### Screening crystals that contain indium for a target maximum zone-centre phonon frequency without LO shift

Which of the 16 crystals that contain indium reaches a maximum zone-centre phonon frequency without LO shift of 645.8 cm⁻¹, within 20.0 cm⁻¹? To answer this, PET-OMAD-S calculations in UPET are run for one candidate at a time. The table below lists the mean atomic mass, already known, for each candidate.

```
candidate,structure,mean atomic mass (u)
InBSb2,P-4m2,92.29
Li4In2CdPd,R3m,59.53
GaInO3,P6_3/mmc,46.51
GaInAsP3,P3m1,58.73
AlIn3As4,P-43m,83.89
In6Sb5P,P-3m1,110.72
AlIn2Sb2As,I-4m2,95.84
InP,zinc blende,72.90
Ga2In3Sb4As,R3m,104.59
GaInSb2N4,I-4,60.51
GaIn2N3,Imm2,56.90
In2TeC,R-3m,92.31
Cs2InAuCl6,P4/mmm,79.03
Al3Ga2In2As7,I-4m2,69.61
AlIn4Sb5,I-4m2,109.51
InCuGe,half-Heusler,83.67
```

In earlier results for crystals that contain indium, the maximum zone-centre phonon frequency without LO shift is mostly lower where the mean atomic mass is higher. This is used to choose the next candidate.

1. For In2TeC, the first candidate, the maximum zone-centre phonon frequency without LO shift comes out as 275.3 cm⁻¹.
2. Since the result is below the target, the next candidate has a lower mean atomic mass. The choice is GaInO3 (46.51 u), which gives 643.2 cm⁻¹.

Here the search stops, since this crystal meets the target within the tolerance.